**Screening crystals of four elements by linear thermal expansion coefficient at 300 K**

Among 15 crystals of four elements, I looked for one with a linear thermal expansion coefficient at 300 K of 6.76 ×10⁻⁶/K to within 0.50 ×10⁻⁶/K, running PET-OMAD-S in UPET on one candidate after the other.

The formation energy of each candidate is already known from earlier calculations:

| candidate | structure | formation energy (eV/atom) |
|---|---|---|
| Al2GaAsN2 | I-4m2 | -0.586 |
| SrCaRu4P4 | Cmmm | -0.958 |
| Cu2HgSiS4 | I-42m | -0.445 |
| Zr2HfCN2 | I4/mmm | -1.686 |
| Al2GaAs2P | P3m1 | -0.429 |
| AlGaInP3 | Imm2 | -0.376 |
| AlGa2SbP2 | I-4m2 | -0.315 |
| Ba2Mg4SbAs3 | Cm | -0.886 |
| Sc2AlInN4 | R-3m | -1.267 |
| TaNb3Ru4Sb4 | P-43m | -0.394 |
| YSc2InN4 | R-3m | -1.438 |
| Al2GaSb2As | I-4m2 | -0.200 |
| MgCd2Te2Se | P3m1 | -0.604 |
| K4Li4Se3S | I4mm | -1.230 |
| ZnBeTeSe | R3m | -0.534 |

Among crystals of four elements, a higher formation energy has mostly gone with a smaller linear thermal expansion coefficient at 300 K in earlier results, so the next candidate is chosen accordingly. Starting with SrCaRu4P4, the calculated linear thermal expansion coefficient at 300 K is 9.38 ×10⁻⁶/K. Too high. The next candidate is Ba2Mg4SbAs3, whose formation energy is higher at -0.886 eV/atom, and it gives 14.60 ×10⁻⁶/K. This run on Ba2Mg4SbAs3 did not follow the expected trend, so the formation energy is not the only thing that counts. The search continues. To bring the value down, the next candidate has a higher formation energy: AlGa2SbP2 (-0.315 eV/atom). The result is 3.11 ×10⁻⁶/K. The straight line through the two most recent results crosses the target at a formation energy of about -0.496 eV/atom. ZnBeTeSe, at -0.534 eV/atom, is the closest candidate left and gives 8.02 ×10⁻⁶/K. Drawing a straight line through the last two results gives a formation energy of roughly -0.478 eV/atom. The closest remaining match is Cu2HgSiS4 at -0.445 eV/atom, with a result of 7.03 ×10⁻⁶/K. That matches the target within the tolerance, so the search stops with this crystal.